## Looking through barium-doped crystals for the target change in volume per atom

Which of 9 barium-doped crystals reaches a change in volume per atom of 5.7 %, within 0.3 %? We compute candidates one by one using PBEsol in VASP. For each candidate, the distance to the site's neighbours is already known from earlier calculations. The table collects these values.

| candidate | crystal structure | defect | mean distance to neighbours (Å) |
|---|---|---|---|
| RbYS2 | R-3m | Ba-doped, cell of 28 atoms | 3.171 |
| KLaTi2O6 | Pmm2 | Ba-doped, cell of 40 atoms | 2.818 |
| CsKSI3Br3 | R3m | Ba-doped, cell of 36 atoms | 3.648 |
| LaCeRu4 | F-43m | Ba-doped, cell of 24 atoms | 3.258 |
| CsCdF3 | cubic perovskite | Ba-doped, cell of 40 atoms | 2.929 |
| KLaO2 | R-3m | Ba-doped, cell of 28 atoms | 2.628 |
| Y2TaNbO8 | C2 | Ba-doped, cell of 24 atoms | 2.577 |
| NaF | rock salt | Ba-doped, cell of 32 atoms | 2.511 |
| LaRu3Si2 | P6/mmm | Ba-doped, cell of 36 atoms | 3.416 |

The choice follows a trend from earlier results: in barium-doped crystals, the distance to the site's neighbours and change in volume per atom mostly move in opposite directions, so a larger distance to the site's neighbours points to a smaller change in volume per atom. The calculation for Ba-doped CsCdF3, our first pick, gives 0.9 %. We need a higher value and turn to Ba-doped NaF, with a smaller distance to the site's neighbours of 2.511 Å. It returns 10.5 %. We fit a straight line to the last two results and find a distance to the site's neighbours of about 2.720 Å. Among the rest, Ba-doped KLaO2 (2.628 Å) is nearest. It gives 1.3 %. The linear estimate from the last two results points to a distance to the site's neighbours near 2.572 Å. The closest remaining candidate is Ba-doped Y2TaNbO8, at 2.577 Å. Result: 5.9 %. This is the crystal we want, and the search ends.